# In5Ni6Cu (Pmm2): finding the share of In replaced by Au that gives a chosen density of states near the Fermi level

Which share of In replaced by Au brings the density of states near the Fermi level of In5Ni6Cu (Pmm2) to 0.70 states/eV per atom, within 0.02 states/eV per atom? Calculations with PBE, carried out in CP2K 2026.2, settle this. Before these calculations, the structures were relaxed with PBEsol. The available runs are limited to 0, 40, 60, 80 and 100 %.

A first calculation at 80 % gives 0.87 states/eV per atom. The value exceeds the target. To learn the direction, we try 60 %, which gives 0.81 states/eV per atom. A straight line through the last two runs reaches the target at about 23 %. The nearest available setting is 40 %, and it gives 0.69 states/eV per atom. With this result the target is met within the tolerance. In total the search took three runs.